Among 9 crystals of space group I4/mmm, one with a density of states near the Fermi level of 0.64 states/eV per atom within 0.04 states/eV per atom is sought. Candidates are calculated one after the other with PW91 using FLEUR. Prior to these calculations, the crystal structures were relaxed with r2SCAN. The table below gives the mean atomic mass of the candidates, known before the search begins.

| candidate | mean atomic mass (u) |
|---|---|
| TiGe2 | 64 |
| Ru2Mo | 99 |
| ZrF2 | 43 |
| Al2Cu | 39 |
| Ru2W | 129 |
| NbRu2 | 98 |
| ZrV2N3 | 39 |
| ZrW2N3 | 83 |
| ZrH2 | 31 |

Among crystals of space group I4/mmm, a higher mean atomic mass has generally been found to accompany a higher density of states near the Fermi level in earlier results. The selection of candidates is guided accordingly.

1. The search begins with TiGe2, for which the calculation gives 0.91 states/eV per atom.
2. This value is too high, so a crystal with a lower mean atomic mass is considered next: Al2Cu, whose mean atomic mass is 39 u. It gives 0.35 states/eV per atom.
3. The straight line defined by the last two results reaches the target at a mean atomic mass of approximately 52 u. The next calculation is therefore made for ZrF2, whose mean atomic mass of 43 u is closest, and gives 0.67 states/eV per atom.

As this value is within the tolerance of the target, the search is concluded, and this crystal is the one sought.